For HfAl8Co4 (I4/mmm), the aim is a mean nearest-neighbour distance of 2.506 Å, within 0.001 Å, and the biaxial strain in the (110) plane needed for it is sought through calculations with PBEsol in VASP. Runs could be performed at 0, +1.5, +3 and +4.5 % and at no other settings.

The search begins at 0 %, which gives 2.501 Å. Here the value was too low, and stretching a crystal usually moves its atoms apart. The next setting chosen on that basis was +1.5 %, giving 2.506 Å. Since this is within the tolerance of the target value, the search was complete after two runs.